Tuning the band gap of SrAg4PbO4 (C2) by varying the biaxial strain in the (010) plane

The aim of this part was to find the biaxial strain in the (010) plane at which the band gap of SrAg4PbO4 (C2) reached 2.970 eV, within 0.010 eV. To answer this, calculations were run with HSE06 in the unnamed plane-wave code. All crystals had first been relaxed with PBE, and these structures were then used for the calculations. Runs were possible only at the settings -3, -1.5, 0, +1.5 and +3 %, so the calculations were limited to these values.

A first run was made at −1.5 %. It gave 2.844 eV. The value was below the target. Since one run could not show the direction, a second run was made at 0 %, which gave 2.904 eV.

A linear estimate from the last two runs put the target at about +1.7 %. The closest setting available was +1.5 %, and the run there gave 2.944 eV. A straight line through the last two runs reached the target at about +2.5 %. The nearest available setting was +3 %, which gave 2.971 eV. This was within the tolerance of the target, so the search ended.